This search looks for the biaxial strain in the (0001) plane at which the in-plane stress of Zr2Al4C5 (R-3m) comes to 3.8 GPa, within 0.7 GPa, using r2SCAN in VASP 6.6.1. For this question, the workflow performs runs at -1.5, -0.75, +0.75 and +1.5 % and at no intermediate setting.

At −1.5 %, the first calculation yields −7.7 GPa.
Because more stretching needs more tensile stress, a result that is too low points to −0.75 % as the next setting. That run gives −3.7 GPa.
A straight line through the last two runs reaches the target at about +0.66 %. The nearest available setting is +0.75 %, which gives 3.5 GPa.
That is within the tolerance, which ends the search after three runs.